**Search for the biaxial strain in the (110) plane at which YClO (P4/nmm) reaches a given density**

At which biaxial strain in the (110) plane does the density of YClO (P4/nmm) reach 4.405 g/cm³, within 0.010 g/cm³? Calculations with PET-OMat-S+D3(BJ) in UPET answer this. Runs are possible only at 0, +1.5, +3 and +4.5 %.

At 0 %, the first calculation gives 4.689 g/cm³. With the value too high, the search moves toward +1.5 % because stretching a crystal usually lowers its density. That run gives 4.590 g/cm³. The last two runs give a linear estimate of about +4.3 %, so the next run is at +4.5 %, the nearest available setting. It gives 4.400 g/cm³. This is within the tolerance, so the search ends.